Using UPET with PET-OMat-S+D3(BJ), we screen 12 crystals that contain arsenic one by one for a bulk modulus of 77 GPa within 2 GPa. From earlier calculations, the candidates have the following formation energies:

| candidate | formation energy (eV/atom) |
|---|---|
| Bi3As5Te6 (Pm) | -0.04 |
| Bi4AsTe4Br (C2/m) | -0.23 |
| Ga2In4As3P3 (Cm) | -0.21 |
| Ga2In6SbAs7 (Amm2) | -0.17 |
| GaInAs2 (P3m1) | -0.19 |
| B3AsP2 (Imm2) | -0.31 |
| Ga5Sb4As (I-4) | -0.12 |
| Al2InAsP2 (I-4m2) | -0.39 |
| Ag2BiAsS4 (C2/m) | -0.23 |
| Al2BAsP2 (I-4m2) | -0.23 |
| AlGa4As4P (Cm) | -0.33 |
| Ga4Sb2AsP (I-42m) | -0.17 |

Guided by earlier results, in which crystals that contain arsenic with a higher formation energy mostly show a lower bulk modulus, the search proceeds accordingly. We start with Bi3As5Te6, whose bulk modulus comes out as 43 GPa. Since the value lies below the target, we turn to Ga2In6SbAs7, whose formation energy is lower at -0.17 eV/atom. It gives 54 GPa. This is too low, so a crystal with a lower formation energy follows: Ag2BiAsS4 (-0.23 eV/atom), giving 73 GPa. The result falls short of the target. Next is AlGa4As4P, with a lower formation energy of -0.33 eV/atom, which yields 70 GPa. Contrary to the rule of thumb, AlGa4As4P moved the result away from the target. The formation energy alone does not decide, and the search goes on. To raise the result, the next candidate has a lower formation energy: Al2InAsP2 at -0.39 eV/atom, yielding 76 GPa. This is the crystal sought, found after five runs.